Choice of biaxial strain in the (001) plane for a required in-plane stress in Nb3AsP2 (C2)

This memo tracks a search on Nb3AsP2 (C2). The biaxial strain in the (001) plane is varied until the in-plane stress is 3.45 GPa within 0.70 GPa. All runs use PBEsol in VASP 6.6.1. Results can be obtained only for -1.6, -0.8, +0.8 and +1.6 %.

The first run is at -0.8 %. It gives -3.76 GPa. Current result: too low. From physics, more stretching needs more tensile stress. So the search moves to +1.6 %. Result: 6.59 GPa. A linear estimate puts the target near +0.87 %. The run at +0.8 %, the nearest available, gives 3.45 GPa. The target was 3.45 GPa. This result is within the tolerance, so the search stops.